We seek, among 12 crystals of three elements, a crystal whose mean nearest-neighbour distance equals 2.714 Å to within 0.020 Å, calculating the mean nearest-neighbour distance of each candidate in turn with the unnamed code using PBEsol.

The following table records the mean atomic mass, already known for every candidate.

```
candidate  structure  mean atomic mass (u)
GaAlP2        P4/mmm                    40
YScN2           Pmmn                    40
TiW3O8          P2/m                    61
ZrHf3S8         Amm2                    74
ScAlN2         P-6m2                    25
ZrSi2N4       P2_1/m                    29
InCu2N          R-3m                    64
Al6PN5          P3m1                    22
TiNbN2         P-3m1                    42
W3Mo5N8         C2/m                    71
CrSbO3          P4mm                    44
AgPtMo2         Pmm2                   124
```

The choice of candidates was guided by earlier results for crystals of three elements, in which a higher mean atomic mass is mostly accompanied by a larger mean nearest-neighbour distance. The first candidate is ZrHf3S8, whose mean nearest-neighbour distance comes out as 2.518 Å. The value lies below the target, which points to a candidate whose mean atomic mass is higher. For AgPtMo2, with 124 u, the result is 2.712 Å. The crystal thus satisfies the requirement, and the search concluded after two runs.